Here's a search through 11 crystals that contain mercury for a maximum zone-centre phonon frequency without LO shift of 235.45 cm⁻¹ (tolerance 20.00 cm⁻¹). Each maximum zone-centre phonon frequency without LO shift is a MACE-MPA-0 calculation in MACE, done one candidate at a time.

For each candidate, the bulk modulus is already available from earlier calculations:

```
candidate          structure  bulk modulus (GPa)
MgHg3Se4                  Pm                40.0
CsHgCl3     cubic perovskite                29.8
Hg2SeS                    Cm                43.0
Mg2In2HgSn                Pm                37.8
AlHgNO                  Pmma                86.4
MgZn2HgS4               P3m1                58.3
Li4HgRh2Pb               R3m                66.4
Mg2CdHg3O6              C2/m                86.5
Zn2HgS3               P6_3mc                59.7
Y4CdAgHg2               R-3m                61.0
HgTe             zinc blende                38.1
```

What helps here is that, in earlier results for crystals that contain mercury, a higher bulk modulus has mostly come with a higher maximum zone-centre phonon frequency without LO shift. So the bulk modulus can guide which one to check. AlHgNO comes first, at 875.85 cm⁻¹. Too high. Moving to a lower bulk modulus, the next candidate is CsHgCl3 (29.8 GPa), which gives 187.47 cm⁻¹. The linear estimate from the last two results is a bulk modulus of about 33.7 GPa. Mg2In2HgSn comes closest among those left, with 37.8 GPa, and gives 186.17 cm⁻¹. Mg2In2HgSn went in the opposite direction to what the bulk modulus suggested, so the bulk modulus is only a rough guide. Since the result is below the target, I picked a crystal with a higher bulk modulus, Hg2SeS with 43.0 GPa, and got 244.17 cm⁻¹. It's within the tolerance, so this is the one. Total: four runs.